Which share of Li replaced by Ag gives Li3In2 (R-3m) the desired formation energy

Target: a formation energy of -0.1374 eV/atom for Li3In2 (R-3m), within 0.0200 eV/atom. Setting: share of Li replaced by Ag. Method: PBE in the unnamed code. Calculations are available only at 0, 33.3, 66.7 and 100 %.

The first run, at 0 %, gives -0.3104 eV/atom. The search began at an end of the available settings. That result falls short of the target. The next candidate is 66.7 %, on the only side left. It yields -0.1351 eV/atom. This is within the tolerance of the target, so the search stops.